**Finding a match for a given entropy at 298 K in crystals of space group R3m**

Which of these 12 crystals of space group R3m has an entropy at 298 K of 19 J/(K·mol of atoms), within 1 J/(K·mol of atoms)? We calculate the entropy at 298 K one candidate at a time, using PET-OMAD-S in UPET 0.3.1. Known mean atomic mass for all candidates:

<table>
<tr><th>candidate</th><th>mean atomic mass (u)</th></tr>
<tr><td>Al3GaAs3P</td><td>50.8</td></tr>
<tr><td>ZnCdSeS</td><td>72.2</td></tr>
<tr><td>ZnCdTeSe</td><td>96.1</td></tr>
<tr><td>Ga4SbAs2P</td><td>72.7</td></tr>
<tr><td>In2AsP</td><td>83.9</td></tr>
<tr><td>GaBAs2</td><td>57.6</td></tr>
<tr><td>BeHgS2</td><td>68.4</td></tr>
<tr><td>In4SbAs2P</td><td>95.2</td></tr>
<tr><td>AlBSbN</td><td>43.4</td></tr>
<tr><td>InBPN</td><td>42.7</td></tr>
<tr><td>ScAlN2</td><td>25.0</td></tr>
<tr><td>Al4SbAs2P</td><td>51.3</td></tr>
</table>

Earlier results on crystals of space group R3m are used here. In that group, the entropy at 298 K is mostly higher where the mean atomic mass is higher.

Run 1 is In2AsP. The entropy at 298 K comes out at 35 J/(K·mol of atoms). Too high. Next is a crystal with a lower mean atomic mass: AlBSbN, at 43.4 u. It gives 17 J/(K·mol of atoms). By a straight line through the last two results, the target lies near 47.9 u in mean atomic mass. Al3GaAs3P is closest at 50.8 u. It gives 28 J/(K·mol of atoms). Summary after three runs: the wanted crystal should have a mean atomic mass from 43.4 u to 50.8 u. This estimate comes from the results and the search rule. No remaining candidate fits the interval. The best result was 17 J/(K·mol of atoms), for AlBSbN.